For 11 crystals that contain antimony, the question is which one reaches a mean nearest-neighbour distance of 2.800 Å within 0.030 Å. One candidate after another is calculated with SevenNet-0, using SevenNet 0.13.0. The mean atomic mass is already known for every candidate and is listed below.

| candidate | structure | mean atomic mass (u) |
|---|---|---|
| SbAs | R3m | 98.3 |
| SrDyMgSbO6 | F-43m | 49.2 |
| AlGaSbAs | R3m | 73.3 |
| In7Sb2P5 | R3m | 85.9 |
| Pb2SbF | P4/mmm | 138.8 |
| Na4TaSb3O12 | P-1 | 41.5 |
| CoSb2 | P2_1/c | 100.8 |
| MnCuSb | I-4m2 | 80.1 |
| NaSbO3 | Pnma | 38.5 |
| Al5SbAs2P2 | R3m | 46.8 |
| TaSb3O8F4 | Fmmm | 46.9 |

For crystals that contain antimony, earlier results indicate that the mean nearest-neighbour distance is mostly larger where the mean atomic mass is higher. This trend guides the choice. First in line is CoSb2. Its calculated mean nearest-neighbour distance is 2.534 Å. Since the result falls short of the target, the next candidate is Pb2SbF, with a higher mean atomic mass of 138.8 u. Its result is 2.797 Å. Since its value falls within the tolerance, this crystal is the one sought.